The task is to bring the mean nearest-neighbour distance of Y2SiGeO7 (Cm) to 1.800 Å, within 0.001 Å, by changing the biaxial strain in the (010) plane. Each run is a MACE-MPA-0 calculation in MACE 0.3.16. The available settings are -1.5, -0.75, 0, +0.75 and +1.5 %. Runs at any other setting are not possible.

The first setting is +1.5 %. It gives 1.802 Å. With the value too high, and knowing that stretching a crystal usually moves its atoms apart, we choose 0 %. This run gives 1.797 Å. A straight line through the last two runs reaches the target at about +0.90 %. The nearest available setting is +0.75 %. It gives 1.800 Å. It is within the tolerance. So three runs were enough to reach the target.

The following table collects the runs described above. The first run made is at the top.

<table>
<tr><th>strain (%)</th><th>mean nearest-neighbour distance (Å)</th></tr>
<tr><td>1.5</td><td>1.802</td></tr>
<tr><td>0</td><td>1.797</td></tr>
<tr><td>0.75</td><td>1.800</td></tr>
</table>